**MgO (wurtzite): minimum direct gap controlled by strain along [1-100] under uniaxial stress**

Target: a minimum direct gap of 3.440 eV ± 0.005 eV for MgO (wurtzite). Setting varied: strain along [1-100] under uniaxial stress. Method: PBEsol, run in VASP 6.6.1. Runs are possible only at the following settings: -2.4, -1.6, -0.8 and 0 %.

At 0 % the first run gives 3.368 eV.
With the first run at the edge of the range already too low, the remaining candidates all lie on one side. The next is -1.6 %, with 3.442 eV.
At -1.6 % the value is 3.442 eV, which meets the target of 3.440 eV. The search took two runs.
Interpolation between the runs puts exactly 3.440 eV at about -1.557 %.